## Finding the strain along [0001] under uniaxial stress that gives TaNbCN (P3m1) a target density

We want to find the strain along [0001] under uniaxial stress at which TaNbCN (P3m1) has a density of 10.993 g/cm³, to within 0.020 g/cm³, using PET-OMat-S in UPET 0.3.1. The calculations can only be carried out at -2.4, -1.2, 0, +1.2 and +2.4 %, so the answer has to come from among these settings.

Starting from -1.2 %, the result is 11.062 g/cm³. Our current value is too high. Physics points the way here: stretching a crystal usually lowers its density. Following that, we moved to +1.2 % and obtained 10.911 g/cm³. A straight line through the last two runs reaches the target at about -0.1 %. The nearest available setting is 0 %, and it gives 10.984 g/cm³. The result is within the tolerance, which completes the search after three runs.